Using PBEsol in VASP 6.6.1, we calculate the formation energy of 9 crystals of space group R32 one at a time until we find one at −0.70 eV/atom, within 0.10 eV/atom.

We start from the mean nearest-neighbour distance of each candidate, which earlier calculations provide:

| candidate | mean nearest-neighbour distance (Å) |
|---|---|
| LiAgBi2O6 | 2.0807 |
| ZnIn5 | 3.2105 |
| Ta2MoN3 | 2.1940 |
| LaSc2BiO6 | 2.1302 |
| Co5Pd | 2.4767 |
| AlGa3O6 | 1.9147 |
| BaSc2B2O7 | 1.6192 |
| KBe2BBr2O3 | 1.8301 |
| Mg3S2 | 2.5436 |

For crystals of space group R32, previous results suggest that the mean nearest-neighbour distance and the formation energy tend to rise together: a larger mean nearest-neighbour distance mostly means a higher formation energy. The search makes use of this.

The first candidate is ZnIn5, and its formation energy comes out as 0.08 eV/atom.

The result is above the target, which points to a crystal with a smaller mean nearest-neighbour distance. Next is Mg3S2 (2.5436 Å), giving −0.68 eV/atom.

With this value inside the tolerance, the search is complete and this crystal is the answer.